Data on GaAlP2 (Pmc2_1): electronic permittivity versus strain along [001] under uniaxial stress

The aim here is to find the strain along [001] under uniaxial stress at which the electronic permittivity of GaAlP2 (Pmc2_1) reaches 9.391 within 0.005, using PBEsol calculations in the unnamed code. Runs are available at -1.2, 0, +1.2 and +2.4 % and at no other settings, which means the setting in question can only be one of these.

The search begins at 0 %, where the result is 9.411. Since the value is too high and one run cannot indicate the direction, a second calculation is carried out at +1.2 %, with a result of 9.446. From a straight line through the last two runs, the target should be reached at about -0.7 %. The next run is therefore made at -1.2 %, the nearest setting available, and gives 9.394. This satisfies the tolerance, and the search is complete.